### Search over biaxial strain in the (0001) plane for a prescribed band gap of Al2GaN3 (P3m1)

This section describes a search for the biaxial strain in the (0001) plane that brings the band gap of Al2GaN3 (P3m1) to 2.911 eV, within 0.010 eV. All runs use PBEsol in Quantum ESPRESSO. The set of admissible settings is restricted to -3, -2, -1 and 0 %.

At 0 %, the starting point, the calculation returns 2.933 eV.

With the first run placed at the limit of the range and its value above the target, the choice of direction is fixed. The workflow proceeds to -1 %, for which the result is 2.908 eV.

This result is within the tolerance, and the search ends after two runs.

From the runs on either side, the setting that gives exactly 2.911 eV is estimated by interpolation to be about -0.88 %.